Strain along [110] under uniaxial stress that gives Si4GeC5 (I-4) the wanted band gap

Calculations with mBJ in VASP are used to find a suitable strain along [110] under uniaxial stress for Si4GeC5 (I-4). The target is a band gap of 2.01 eV. The tolerance is 0.02 eV. The structures used here come from a prior relaxation with PBEsol. Calculations are restricted to the settings -3, -2, -1 and 0 %.

The starting setting is 0 %. The calculated value there is 2.41 eV.

With -2 %, the second run gives 2.15 eV. It is chosen because the first run, made at the end of the range, gave a value that is too high. Only one side of the range was left to search.

The linear estimate through the two latest points is -3.1 %. Rounded to an available setting, this is -3 %. The calculation there gives 2.01 eV.

This meets the tolerance. The workflow ends the search.